### Reaching a target density in RbTe2Se6 (R-3m) by adjusting the pressure

At what pressure does the density of RbTe2Se6 (R-3m) come to 4.72 g/cm³, within 0.02 g/cm³? Calculations with r2SCAN in VASP 6.6.1 answer this. The available settings are limited to 0, 1, 2 and 3 GPa.

The first run, at 0 GPa, gives 4.27 g/cm³. Our current value is too low, and pressure raises the density. The search therefore moves to 1 GPa, which gives 4.44 g/cm³.

The last two runs, joined by a straight line, put the target at roughly 2.6 GPa. At 3 GPa, the closest setting to that, the result is 4.73 g/cm³. The result falls within the tolerance, so the search is finished after three runs.

For reference, here are all of these runs again, in the order they were carried out.

| pressure (GPa) | density (g/cm³) |
|---|---|
| 0 | 4.27 |
| 1 | 4.44 |
| 3 | 4.73 |